# Which of the crystals that contain fluorine has the band gap we need

Goal: find, among 11 crystals that contain fluorine, a crystal whose band gap is 5.7 eV give or take 0.2 eV. Method: PBE+D3, code: SIESTA, one crystal per run. Each candidate's mean atomic mass is known in advance and given below.

```
candidate  structure  mean atomic mass (u)
CaMgF4        Cmc2_1                 23.40
Rb2CaMgF6      Fm-3m                 34.93
Sr2CaF6         Immm                 36.59
BaCaI2F2         R3m                 78.20
CsF        rock salt                 75.95
Rb4Cl3F        Pm-3m                 58.40
RbF        rock salt                 52.23
NaF        rock salt                 20.99
AuBiH2F2         R3m                 74.33
CsAgF2        P4/mmm                 69.69
CdSnF6           R-3                 43.14
```

Earlier results for crystals that contain fluorine show that those with a higher mean atomic mass mostly have a smaller band gap. We use this to guide the choice among the candidates.

First up is Rb2CaMgF6, with a result of 6.8 eV.

Too high. The next candidate is RbF, with a higher mean atomic mass of 52.23 u, and it gives 5.6 eV.

That is close enough to 5.7 eV, and this crystal is the one we were after.